Which of 10 crystals of three elements has a basal-plane phonon-limited resistivity at 300 K of 40.6 μΩ cm, within 2.0 μΩ cm? The basal-plane phonon-limited resistivity at 300 K is calculated with r2SCAN in the unnamed plane-wave code, one candidate at a time. From earlier calculations, the candidates have the following Fermi velocities:

| candidate | mean Fermi velocity (×10⁵ m/s) |
|---|---|
| Zr2TiIn (P4/mmm) | 3.0 |
| Nb2AlC (R3m) | 5.2 |
| Zn2InN (R-3m) | 5.9 |
| AlCuPt2 (P4/mmm) | 6.6 |
| Al2CuIr (P4/mmm) | 7.4 |
| BaAlGa (P-6m2) | 3.3 |
| Ti2CN (P-6m2) | 4.6 |
| TiAl2Co (P4/mmm) | 3.3 |
| Nb2GaC (R3m) | 5.0 |
| TiTaN2 (P-6m2) | 3.8 |

For crystals of three elements, earlier results show Fermi velocity and basal-plane phonon-limited resistivity at 300 K mostly moving in opposite directions. A higher Fermi velocity therefore points to a lower basal-plane phonon-limited resistivity at 300 K.

The first candidate is TiTaN2, with a basal-plane phonon-limited resistivity at 300 K of 49.3 μΩ cm. The value exceeds the target, which points to a higher Fermi velocity. Ti2CN, with 4.6 ×10⁵ m/s, gives 39.6 μΩ cm. This crystal fits the target, and no further candidates are needed.